Progress report: searching crystals that contain carbon for a chosen longitudinal speed of sound

The question is which of 15 crystals that contain carbon has a longitudinal speed of sound of 4.45 km/s, within 0.20 km/s. We calculate the longitudinal speed of sound with MACE-MPA-0 in MACE 0.3.16, one candidate at a time.

Below is the mean atomic mass of each candidate, which is available before any of the new calculations.

```
candidate  structure  mean atomic mass (u)
W3MoC4          Imm2                    87
Nb3Mo3C4        P4mm                    61
HfTaNbC3        P3m1                    81
Si7SnC8         P3m1                    26
GeSn3C2       C222_1                    75
Ta7WSi2C6         Cm                    99
SrHfCO          P3m1                    74
HfTa3NbC5         Cm                    87
TaAlWC           R3m                   101
HfTiCN        P4/mmm                    63
Zr2Hf4CS5         Cm                    89
HfCrC2        P4/mmm                    64
Zr5C2O3         R-3m                    53
Ti2V2CN           Pm                    37
HfNbC2        P4/mmm                    74
```

We let earlier results guide the search. For crystals that contain carbon, those with a higher mean atomic mass have mostly shown a lower longitudinal speed of sound.

1. For the first candidate, W3MoC4, the result is 7.36 km/s.
2. Too high. We therefore moved to a higher mean atomic mass and took Ta7WSi2C6, with 99 u. It yields 5.56 km/s.
3. Since the value is too high, we picked TaAlWC, which has a higher mean atomic mass of 101 u. The result is 4.63 km/s.

This crystal meets the target within the tolerance, so no further candidates were needed after three runs.